Among 8 crystals that contain tellurium, one is sought whose band gap lies within 0.040 eV of 0.502 eV. The band gap is obtained candidate by candidate from PBE calculations in Quantum ESPRESSO. Values of the formation energy from earlier calculations are given for each candidate in the table below.

| candidate | formation energy (eV/atom) |
|---|---|
| CdPbTe2 (R3m) | -0.33 |
| Ge2SnTe2Se (P3m1) | -0.20 |
| In2TeS (Pmn2_1) | -0.36 |
| Mg2ZnHgTe4 (R3m) | -0.57 |
| LaAgTeS (P2_1/c) | -1.28 |
| AuTe2I (Pmma) | -0.13 |
| Hg5TeSe2S2 (R3m) | -0.14 |
| Hg6PbTe7 (R3m) | -0.15 |

Among crystals that contain tellurium, a higher formation energy has mostly gone with a smaller band gap in earlier results, and the choice is guided by this. For Hg6PbTe7, the first candidate, the band gap comes out at 0.000 eV. With the result below the target, In2TeS follows, having a formation energy of -0.36 eV/atom, which is lower. Its result is 1.124 eV. A straight line through the last two results puts the target at a formation energy of about -0.24 eV/atom. Of the candidates left, Ge2SnTe2Se comes nearest (-0.20 eV/atom), and it gives 0.487 eV. As the value meets the target of 0.502 eV within the tolerance, the search ends with this crystal.